Band gap of Ge2CO6 (C222) as a function of pressure

This search determines the pressure that brings the band gap of Ge2CO6 (C222) to 4.475 eV (tolerance 0.010 eV). Each run is an r2SCAN calculation in the unnamed code. Runs are available only at 0, 2.5, 5 and 7.5 GPa.

We begin at 2.5 GPa and obtain 4.379 eV.

This is too low, and one run does not show which way to go, so a second run is made at 0 GPa. It gives 4.246 eV.

From the last two runs, a straight line places the target at roughly 4.3 GPa, so the nearest available setting, 5 GPa, is run next and gives 4.478 eV.

The search is complete after three runs, since this value is within the tolerance.